# A screen of films that contain silicon by work function

We looked among 11 films that contain silicon for one whose work function came to 4.713 eV, within 0.040 eV, calculating one candidate after another with r2SCAN in VASP.

Below are the candidates together with their mean nearest-neighbour distance, as found in earlier calculations.

```json
[
  {"candidate": "NiSi(001)", "crystal structure": "Pnma", "film": "13.8 Å", "mean nearest-neighbour distance (Å)": 2.261},
  {"candidate": "HfNi2Si(001)", "crystal structure": "Pmma", "film": "18.1 Å", "mean nearest-neighbour distance (Å)": 2.412},
  {"candidate": "Co2NiSi6(11-20)", "crystal structure": "P-3m1", "film": "5.6 Å", "mean nearest-neighbour distance (Å)": 2.279},
  {"candidate": "PdPtSi2(010)", "crystal structure": "Pmn2_1", "film": "11.1 Å", "mean nearest-neighbour distance (Å)": 2.410},
  {"candidate": "ZrSiSe(100)", "crystal structure": "P4/nmm", "film": "3.6 Å", "mean nearest-neighbour distance (Å)": 2.538},
  {"candidate": "Ta2WMoSi8(010)", "crystal structure": "Cmm2", "film": "8.0 Å", "mean nearest-neighbour distance (Å)": 2.521},
  {"candidate": "HfPdSi(001)", "crystal structure": "Pnma", "film": "7.5 Å", "mean nearest-neighbour distance (Å)": 2.555},
  {"candidate": "W2MoSi4Ge2(100)", "crystal structure": "Fmm2", "film": "9.2 Å", "mean nearest-neighbour distance (Å)": 2.531},
  {"candidate": "TiIrSi2(010)", "crystal structure": "Pmc2_1", "film": "13.9 Å", "mean nearest-neighbour distance (Å)": 2.396},
  {"candidate": "Cd3Os4Si3(100)", "crystal structure": "C2/m", "film": "14.0 Å", "mean nearest-neighbour distance (Å)": 2.509},
  {"candidate": "CoPtSiGe(100)", "crystal structure": "Pmn2_1", "film": "8.7 Å", "mean nearest-neighbour distance (Å)": 2.313}
]
```

For films that contain silicon, earlier results suggested that a larger mean nearest-neighbour distance usually meant a smaller work function, so the search followed that lead.

Cd3Os4Si3(100) was calculated first. Its work function came to 3.827 eV. That was too low, so the next candidate had a smaller mean nearest-neighbour distance: Co2NiSi6(11-20), with 2.279 Å. It gave 4.922 eV. Joining the last two results with a straight line suggested a mean nearest-neighbour distance near 2.323 Å. CoPtSiGe(100), at 2.313 Å, was the nearest remaining choice and gave 4.830 eV. The value was too high, pointing to a larger mean nearest-neighbour distance. The next candidate, TiIrSi2(010) with 2.396 Å, gave 4.722 eV. With that result, the search had found its crystal after four runs.